The question here is which pressure gives YbWSnO6 (P4mm) a lattice parameter c of 7.8836 Å, within 0.0060 Å, and we settled it with LDA calculations in the unnamed plane-wave code. Calculations are available only at 0, 3, 6 and 9 GPa, so the answer is limited to these settings.

We started at 0 GPa, which gives 7.9314 Å.

It is known that pressure usually shortens the lattice parameters. As the value so far is too high, the search turned to 6 GPa, where the result was 7.8491 Å.

The last two runs, joined by a straight line, suggest roughly 3.5 GPa, and the nearest setting we could use, 3 GPa, yields 7.8869 Å.

That is close enough to the target, 7.8836 Å, and the search stops here after three runs.